The question was which of 11 crystals of space group P3m1 has a volume per atom of 14.210 Å³, within 0.700 Å³. We calculated the volume per atom for one candidate at a time with r2SCAN in the unnamed code. Each candidate's mean atomic mass was available before the search:

```
candidate   mean atomic mass (u)
Si5GeC6                    23.76
AlAuS2                     72.02
Al2InBiAs2                 87.93
Ga2In4Sb5N                101.79
AlGaIn2P4                  56.28
Zn5CdSe2S4                 60.46
Zn5HgTe5S                  99.80
Y4AlGaAs6                  75.16
Si7Sn5                     65.85
Ta2VMoC2                   88.80
CdHg2Te3                  149.40
```

Earlier results for crystals of space group P3m1 showed that those with a higher mean atomic mass mostly have a larger volume per atom. This guided the choice of candidates.

The search began with Ga2In4Sb5N. Its volume per atom was 29.656 Å³.

Since the result was too high, we chose AlGaIn2P4, with a lower mean atomic mass (56.28 u). Its result was 23.019 Å³.

This was too high, so a crystal with a lower mean atomic mass came next: Si5GeC6, whose mean atomic mass is 23.76 u. It gave 10.589 Å³.

After three runs, the search was stopped. The earlier results and the search rule pointed to a mean atomic mass between 23.76 u and 56.28 u for a target of 14.210 Å³. No untried candidate lay in that interval, and the nearest value found was 10.589 Å³, for Si5GeC6.